## Finding the right elastic constant C11 among crystals of space group Pm-3m

Goal: find which of 13 crystals of space group Pm-3m has an elastic constant C11 of 531 GPa, within 20 GPa. We calculate the elastic constant C11 one candidate at a time with r2SCAN in VASP. For a start, here is the mean nearest-neighbour distance of each candidate from earlier calculations.

```
candidate  mean nearest-neighbour distance (Å)
K3SeF                                     2.76
Zr3TaC4                                   2.32
Zr3TiN4                                   2.26
MgSn3S4                                   2.84
Y3TlC                                     2.66
KB6                                       1.88
Cd3SnO                                    2.53
Hf3CrN4                                   2.23
ZrV3C4                                    2.16
Ta4C3N                                    2.23
Sr3SbN                                    2.81
HfV3C4                                    2.15
Sc3InN                                    2.42
```

In earlier results for crystals of space group Pm-3m, those with a larger mean nearest-neighbour distance mostly showed a lower elastic constant C11. So we lean on the mean nearest-neighbour distance when choosing. We started with Sr3SbN. Its elastic constant C11 comes out at 109 GPa. That falls short. Trying a smaller mean nearest-neighbour distance with Zr3TaC4 (2.32 Å) gives 526 GPa. That settles it: this is the crystal we were looking for.